This section locates, by HSE06@PBE calculations in GPAW, the pressure for which the minimum direct gap of Zn6Te2Se3S (P3m1) equals 1.312 eV within 0.010 eV. The geometries entering these calculations had been relaxed with PBE. Calculations are available only at 0, 1.5, 3 and 4.5 GPa.

At 0 GPa, the first calculation yields 1.115 eV. At the extreme setting the first result was too low, which leaves settings on one side only. The next run, at 1.5 GPa, gave 1.190 eV. Drawing a straight line through the last two results gives about 3.9 GPa for the target. At 4.5 GPa, the nearest setting available, the result is 1.307 eV. The result meets the target of 1.312 eV within the tolerance, ending the search after three runs.